My question here is which of 11 crystals that contain cobalt reaches a density of 9.1 g/cm³, with a tolerance of 0.3 g/cm³. I answered it by calculating candidates one after another with EAM in LAMMPS. The table below gives the mean atomic mass of every candidate, which was known before the search began.

```
candidate           mean atomic mass (u)
Co2Ni4PdPt (Pmmm)                   81.8
Al8CoNi3 (Pm-3m)                    37.6
CoMo (R-3m)                         77.4
Co2Cu4Pt (R3m)                      81.0
Fe3Co4Pd (Pm)                       63.7
CoNiPd2 (P4/mmm)                    82.6
CoCu3Pt3 (Imm2)                    119.3
Fe3CoNi4Pd4 (Pmm2)                  73.9
Fe14CoPd (Pm-3m)                    59.2
Al3Co (R-3m)                        35.0
CoCuAg2 (P4/mmm)                    84.6
```

In earlier results for crystals that contain cobalt, the mean atomic mass and the density have mostly risen together, a higher mean atomic mass going with a higher density. I follow this trend in picking the next candidate.

1. The search starts with Al8CoNi3. Its density is 4.2 g/cm³.
2. This is too low, so I turned to a crystal with a higher mean atomic mass: Fe3CoNi4Pd4, whose mean atomic mass is 73.9 u. It gives 9.7 g/cm³.
3. A straight line through the last two results puts the target at a mean atomic mass of about 69.9 u. Of the remaining candidates, Fe3Co4Pd comes nearest, at 63.7 u, and it gives 9.0 g/cm³.

The search is over: this is the crystal that meets the target of 9.1 g/cm³.